# Searching crystals that contain gallium for a wanted effective electron mass

Which of 14 crystals that contain gallium has an effective electron mass of 0.24 mₑ, within 0.01 mₑ? The effective electron mass was calculated with LDA in SIESTA 5.4.2, one candidate at a time. The table lists the band gap of the candidates, as obtained in earlier calculations.

| candidate | structure | band gap (eV) |
|---|---|---|
| MgGa2In2CdO8 | Cm | 1.383 |
| GaSe | R3m | 0.709 |
| AlGa2Sb2As | P3m1 | 0.302 |
| Al3Ga4As7 | P1 | 1.153 |
| Ga3InSe3S | P3m1 | 0.628 |
| ZnAlGaSe4 | I-4 | 1.881 |
| AlGaSbAs | I2_12_12_1 | 0.735 |
| Ga4InAs2P3 | R3m | 0.761 |
| MgGa4CdO8 | F-43m | 2.400 |
| Y2AlGa2InN6 | P1 | 2.444 |
| AlGa6InO12 | P1 | 2.213 |
| Ga4As3P | Cm | 0.788 |
| AlGa3In4N8 | Pm | 0.745 |
| Al2GaN3 | P3m1 | 3.270 |

Within crystals that contain gallium, the band gap and the effective electron mass have mostly risen together in earlier results: a larger band gap, a larger effective electron mass. That helps decide where to look.

A first calculation for Y2AlGa2InN6 yields an effective electron mass of 0.43 mₑ. Since the value is too high, the next candidate should have a smaller band gap. That is Ga4As3P, at 0.788 eV, and it yields 0.06 mₑ. A straight-line estimate through the last two results lands at a band gap of about 1.594 eV. Since MgGa2In2CdO8, at 1.383 eV, is closest among the rest, it was run next and gave 0.21 mₑ. The result lies below the target. We therefore moved to a larger band gap and tried ZnAlGaSe4 (1.881 eV), which gives 0.15 mₑ. The result for ZnAlGaSe4 moved away from the target, against the rule of thumb, so the band gap is not all that matters. The search continues. Since the value is too low, the next candidate should have a larger band gap. That is MgGa4CdO8, at 2.400 eV, and it yields 0.24 mₑ. The search is finished: this is the crystal that was sought, found after five runs.